Screening crystals of space group P3m1 for a target volume per atom

The task is to find, among 10 crystals of space group P3m1, a crystal whose volume per atom is 24.52 Å³ to within 0.50 Å³. The volume per atom is computed with rev-vdW-DF2 in VASP 6.6.1, one crystal after another. For each candidate we already have the mean atomic mass, which is shown here.

```
candidate,mean atomic mass (u)
HfSi5SnC5,41
TaSiSnC,85
Hf2TeSe2S,112
WMo2Te4Se2,116
Ti4Te6SeS,89
PtSeS,102
Hf4SeS7,85
Nb2Mo2CO3,55
NbW3Se6S2,99
ZnCd2SnO5,54
```

In earlier work on crystals of space group P3m1, crystals with a higher mean atomic mass mostly had a larger volume per atom. We rely on this trend, within crystals of space group P3m1, to pick the next candidate.

Starting with HfSi5SnC5, we find a volume per atom of 12.69 Å³. The result is below target, so NbW3Se6S2, with a higher mean atomic mass of 99 u, is next. It gives 20.16 Å³. With the value too low, the next choice is WMo2Te4Se2, which has a higher mean atomic mass of 116 u and gives 24.41 Å³. The search ends here, since this is the crystal we wanted.